Which biaxial strain in the (010) plane gives Y2Sc3Al3N8 (Cm) the band gap we want?

Using LDA in SIESTA, we search for the biaxial strain in the (010) plane at which the band gap of Y2Sc3Al3N8 (Cm) equals 0.724 eV within 0.005 eV. For the geometry, we used structures that had already been relaxed with r2SCAN. Keep in mind that runs exist for -2.4, -1.6, -0.8 and 0 % only.

Starting at -2.4 %, we obtain 0.698 eV. With -1.6 %, the next run gives 0.727 eV. This is the only direction left, because the first run used the last setting at one end of the range and its value was too low. The result is within the tolerance, and the search is finished after two runs.